How the biaxial strain in the (0001) plane controls the band gap of GaCuO2 (P6_3/mmc)

In this exercise we ask at which biaxial strain in the (0001) plane the band gap of GaCuO2 (P6_3/mmc) reaches 1.944 eV, within 0.010 eV. We answer the question with HSEsol calculations in VASP. The crystal structures used here had been relaxed beforehand with PBE. You are limited to the settings -1.5, 0, +1.5 and +3 %, and no runs can be made at values in between.

Our first run is at 0 %, and it comes out at 2.156 eV. That is above the target, but one point is not enough to know in which direction to move. A second run at +3 % gives 1.946 eV. This lies within the tolerance of the target, so the search ends here.